### Which biaxial strain in the (001) plane gives Fe2CoNiB4 (Pm) the volume per atom we want

Here's the question. At what biaxial strain in the (001) plane does the volume per atom of Fe2CoNiB4 (Pm) reach 7.829 Å³, within 0.010 Å³? We answer it with PBE calculations in the unnamed plane-wave code. The choices are -2, -1, 0, +1 and +2 %. Those are the only settings we can run.

The first run is at 0 %, and it gives 7.884 Å³. Right now we are too high. Here is the physics: stretching a crystal usually gives it more volume. That points to -1 %. The result is 7.826 Å³. Close enough to 7.829 Å³. We can stop.